Calculations with PET-MAD-S 1.6 in UPET are made one candidate at a time to find which of 13 crystals of space group P2/m has a Young's modulus of 79.92 GPa, within 10.00 GPa.

The volume per atom of each candidate is known from earlier calculations and is listed below.

| candidate | volume per atom (Å³) |
|---|---|
| YSc2Al3N6 | 10.9 |
| SrLuAl4Ge4 | 21.5 |
| In3SbAs2 | 24.7 |
| WSiGe4O8 | 13.2 |
| Ta2NbWS8 | 19.0 |
| Y2ScAlN4 | 12.3 |
| Ta2NbWSe8 | 22.1 |
| Ta2NbWO8 | 11.6 |
| Zr3Hf3CN5 | 12.1 |
| AlW7 | 15.8 |
| Zr2TiN3 | 11.4 |
| TaMo5 | 16.1 |
| WGe4PbO8 | 16.0 |

Among crystals of space group P2/m, those with a larger volume per atom have mostly had a lower Young's modulus in earlier results, and the search uses this as a guide.

1. The first candidate is SrLuAl4Ge4, with a calculated Young's modulus of 94.49 GPa.
2. Too high. Moving to a larger volume per atom, the next candidate is Ta2NbWSe8 (22.1 Å³), with a result of 125.64 GPa.
3. The result for Ta2NbWSe8 moved away from the target, contrary to the working rule, so the volume per atom does not determine the outcome alone. The search continues. Since the value exceeds the target, a crystal with a larger volume per atom is chosen next. This is In3SbAs2, at 24.7 Å³, which gives 76.98 GPa.

The result agrees with the target of 79.92 GPa within the tolerance. The search ends with this crystal.